We sought the biaxial strain in the (001) plane at which the volume per atom of Si4GeSn (I-4m2) reached 23.1 Å³ to within 0.1 Å³, using PET-OMAD-S calculations in UPET 0.3.1. Only the settings 0, +1.5, +3 and +4.5 % were accessible to the calculations.

Starting at 0 %, we obtained 22.5 Å³. So far the value had been too low. As stretching a crystal usually gives it more volume, the search continued at +3 %, where the result was 23.1 Å³. This met the target of 23.1 Å³ within the tolerance after two runs in total.